## Target formation energy within crystals that contain magnesium

Among 11 crystals that contain magnesium, one with a formation energy of -3.8534 eV/atom is sought. The tolerance is 0.0400 eV/atom. Calculations run one by one with UPET and PET-MAD-S 1.6. The mean nearest-neighbour distance of every candidate is known from earlier calculations. It is listed below.

```
candidate           mean nearest-neighbour distance (Å)
BaYMg4 (P-6m2)                                    3.284
Mg2Zn2TeSeS2 (P1)                                 2.432
Mg2ZnCdSe4 (Pm)                                   2.526
SrMgF4 (P4/nmm)                                   2.302
MgIn3 (Cu3Au type)                                3.241
MgZnPbS3 (P3m1)                                   2.655
MgCu2PbTe4 (I-4)                                  2.652
Mg2CdBi2 (P-3m1)                                  2.983
Mg3Sn (Cu3Au type)                                3.150
Mg3Zn5Te8 (Pm)                                    2.672
Mg3Te2Se (I-4m2)                                  2.700
```

Among crystals that contain magnesium, a larger mean nearest-neighbour distance mostly goes with a higher formation energy. This rule comes from earlier results. It is used to pick the next candidate.

The calculation for Mg3Zn5Te8 comes first. Its formation energy is -0.7681 eV/atom.

The value is too high. The search moves to a smaller mean nearest-neighbour distance. For SrMgF4, with 2.302 Å, the result is -3.8802 eV/atom.

This crystal is the one that was looked for.